Calculations with PET-OMat-S in UPET search 11 crystals that contain tin for an elastic constant C44 of 73 GPa, within 3 GPa, one candidate at a time.

Earlier calculations give the mean nearest-neighbour distance of each candidate, as the table below lists.

```
candidate	structure	mean nearest-neighbour distance (Å)
GeSnO4	F-43m	1.77
InCuSn2	P-3m1	2.78
In2Au2SnSb	R3m	2.91
Ge2SnN4	R3m	2.00
Ru4Ge3Sn	R3	2.51
Sc3SnC	Pm-3m	2.46
SiSn	zinc blende	2.63
Sn4Te3Se	P4/mmm	3.11
Lu5Sn3	P6_3/mcm	3.05
CsYSn2O6	P4/mmm	2.22
CaHgSn2	P4/mmm	3.32
```

For crystals that contain tin, earlier results link a larger mean nearest-neighbour distance to a lower elastic constant C44 in most cases, and the search relies on this link.

1. First in line is SiSn, with a calculated elastic constant C44 of 45 GPa.
2. To raise the result, the next candidate is CsYSn2O6, whose mean nearest-neighbour distance of 2.22 Å is smaller. It gives 74 GPa.

This crystal fits the target of 73 GPa, and the search concludes after two runs in total.